## How the strain along [1-100] under uniaxial stress can be chosen to give La2SO2 (P-3m1) a set band gap

Our aim is to find the strain along [1-100] under uniaxial stress at which La2SO2 (P-3m1) has a band gap of 2.762 eV, within 0.005 eV. To this end we carry out a series of LDA calculations in CP2K. Here the choice is limited: a run can be performed at -3, -2, -1 and 0 %, and at no other setting.

The first run, at 0 %, gives 2.826 eV. A value that is too high at an end of the range tells us which way to go, since settings exist on one side only. The next step is -2 %, and this run gives 2.761 eV. That falls within the tolerance, so no further runs are needed, and the search is complete after two runs. Between the runs, interpolation puts the point of exactly 2.762 eV near -1.97 %.